Which of these 13 crystals of two elements comes to a density of 10.6 g/cm³ within 0.3 g/cm³? Candidates are taken one at a time, with PBEsol+D4 calculations in VASP 6.6.1. Each candidate's mean atomic mass is already on hand and is given in the table below.

```
candidate           mean atomic mass (u)
SiC (wurtzite)                     20.05
TiO (NiAs type)                    31.93
ScNb (WC type)                     68.93
AlRu (CsCl type)                   64.03
ZrB2 (P6/mmm)                      37.61
YbAl3 (Cu3Au type)                 63.50
GaP (zinc blende)                  50.35
In2Sb (P6_3/mmc)                  117.13
Ni2Si (P6_3/mmc)                   48.49
PbO2 (fluorite)                    79.73
TaN (CsCl type)                    97.48
CoO (zinc blende)                  37.47
ZnCu (CsCl type)                   64.46
```

Previous results suggest that, for crystals of two elements, the density is mostly higher where the mean atomic mass is higher. Candidates are picked with this in mind. The calculation for TaN, the first candidate, gives 16.2 g/cm³. As the result is above the target, the next candidate should have a lower mean atomic mass. GaP, at 50.35 u, comes out at 4.2 g/cm³. On a straight line through the last two results, the target would lie at a mean atomic mass of roughly 75.49 u. Among the remaining candidates PbO2 comes closest, with 79.73 u. It gives 10.6 g/cm³. That matches the target of 10.6 g/cm³. Search closed after three runs.